Picking one crystal from crystals that contain molybdenum by its minimum direct gap

Using GLLB-SC in GPAW, candidates from 11 crystals that contain molybdenum are calculated in turn to find a minimum direct gap of 1.233 eV, within 0.040 eV. Geometries come from an earlier relaxation with rev-vdW-DF2. Candidates with their known mean atomic mass:

```
candidate,structure,mean atomic mass (u)
WMoTe3Se,C2/m,124
WMoTeSe3,P3m1,107
WMo3Te3Se5,P3m1,104
W3MoS8,Pmm2,75
WMoS4,P-6m2,68
MoO3,Cmcm,36
W3MoSe8,Pmm2,107
MoTeSe,P-3m1,101
WMo3Te5S3,Pm,100
W2Mo2Te7Se,Pm,128
Mo2Te3Se,P-6m2,109
```

For crystals that contain molybdenum, earlier calculations found a smaller minimum direct gap mostly where the mean atomic mass is higher. The next candidate is picked on that basis.

First candidate: WMo3Te3Se5, with a minimum direct gap of 0.758 eV. To raise the result, the next crystal has a lower mean atomic mass: W3MoS8, at 75 u. Its calculation gives 1.877 eV. The last two results give a linear estimate of about 92 u for the mean atomic mass. Among the remaining crystals WMo3Te5S3 is closest, at 100 u. It gives 1.257 eV. Close enough to 1.233 eV, so this crystal is the one looked for.